Matching a wanted band gap among crystals that contain bismuth

Our task is to find, among 10 crystals that contain bismuth, a crystal whose band gap is 3.03 eV, within 0.09 eV. Each candidate is calculated in turn with LDA, using Quantum ESPRESSO. The crystal structures used here had been relaxed beforehand with PBEsol.

We start from the mean atomic mass of the candidates, known in advance and given in the following table.

\begin{tabular}{lrr}
\hline
candidate & structure & mean atomic mass (u) \\
\hline
RuBiO3 & R3c & 71.61 \\
TaBiO4 & Cmmm & 75.65 \\
ScBiO3 & P3m1 & 60.39 \\
Li3BiTe3 & R3c & 87.51 \\
Ba6AgBiN2 & P-6m2 & 116.88 \\
KHf2BiO6 & P4/mmm & 70.11 \\
ScBiO3 & R3c & 60.39 \\
KBi2 & cubic Laves & 152.35 \\
BiTeSe & C2/m & 138.52 \\
SiBi12O20 & I23 & 86.54 \\
\hline
\end{tabular}

Among crystals that contain bismuth, a higher mean atomic mass has mostly gone together with a smaller band gap in earlier results, and this guides our choice.

Starting with Ba6AgBiN2, we obtain 0.00 eV.

The result is below the target. We therefore try ScBiO3 (R3c), with a lower mean atomic mass of 60.39 u, and obtain 3.07 eV.

This value is within the tolerance, so this crystal is the one we wanted.